Find the biaxial strain in its plane at which ZnHgBr4 (single layer) has a film height of 3.035 Å, within 0.008 Å. The runs use PBE in CP2K. Only the settings 0, +1.2, +2.4 and +3.6 % can be used for runs.

The first run, at 0 %, gives 3.141 Å.

Too high already at the end setting: this leaves only the settings on one side. Trying +2.4 % next gives 3.036 Å.

This is within the tolerance, and the search stops here, after two runs.